Searching over pressure for a target lattice parameter a in Pt3Sn (Cu3Au type)

Our question: at what pressure does the lattice parameter a of Pt3Sn (Cu3Au type) reach 4.019 Å, within 0.002 Å? We answer it with r2SCAN calculations in GPAW. Keep in mind that we cannot pick any setting we like. Runs exist for 0, 2, 4 and 6 GPa and nothing else.

First try: 0 GPa. This gives 4.032 Å. We are too high at the moment. Recall that pressure usually shortens the lattice parameters. This points us to 4 GPa, which gives 4.009 Å.

Draw a straight line through the last two runs. It reaches the target at about 2.3 GPa. The nearest available setting is 2 GPa. It gives 4.020 Å. This is close enough to the target of 4.019 Å. We stop here.